# Finding the biaxial strain in the (100) plane at which B4AsN3 (Pmm2) reaches a target density

This search varies the biaxial strain in the (100) plane for B4AsN3 (Pmm2) until its density comes within 0.01 g/cm³ of 4.41 g/cm³. Each run uses PBEsol in GPAW 26.7.0. Runs are possible only at -0.5, 0, +0.5 and +1 %.

A run at +1 % opens the search with 4.36 g/cm³. With the value too low, the search turns to +0.5 %, because stretching a crystal usually lowers its density. The run gives 4.38 g/cm³.

The last step went the right way but not far enough, so the next run goes on to 0 %. It gives 4.42 g/cm³. This meets the target of 4.41 g/cm³ within the tolerance, and the search stops. By interpolation between the runs, exactly 4.41 g/cm³ would lie near +0.125 %.

Here are the runs, listed in the order in which they were carried out.

\begin{tabular}{lr}
\hline
strain (\%) & density (g/cm³) \\
\hline
1 & 4.36 \\
0.5 & 4.38 \\
0 & 4.42 \\
\hline
\end{tabular}